Which of 9 crystals that contain silicon has a band gap of 2.94 eV, within 0.10 eV? The band gap is calculated with rMGGAC in VASP 6.6.1, one candidate at a time. All calculations used structures relaxed earlier with r2SCAN. The following table gives the known mean atomic mass of each candidate.

```
candidate     structure  mean atomic mass (u)
BeAl2SiAs4        I-42m                  48.8
SiC              P6_3mc                  20.0
Zr2SiGeO8         I-4m2                  34.3
SiGe        zinc blende                  50.4
GeSiC2             P3m1                  31.2
BeAl2SiN4         I-42m                  18.4
Ba2SiO4          I4/mmm                  52.4
SiGe5              P3m1                  65.2
SiC            wurtzite                  20.0
```

Among crystals that contain silicon, those with a higher mean atomic mass have mostly had a smaller band gap in earlier results, and the search uses this. SiGe5 is calculated first and gives 1.05 eV. The value lies below the target, so BeAl2SiAs4 is chosen for its lower mean atomic mass, 48.8 u. It yields 1.93 eV. Following a linear estimate, the target should lie at a mean atomic mass of about 30.0 u. No remaining crystal is closer to this than GeSiC2, at 31.2 u. Its result is 2.89 eV. This meets the target within the tolerance, so the search ends here with this crystal.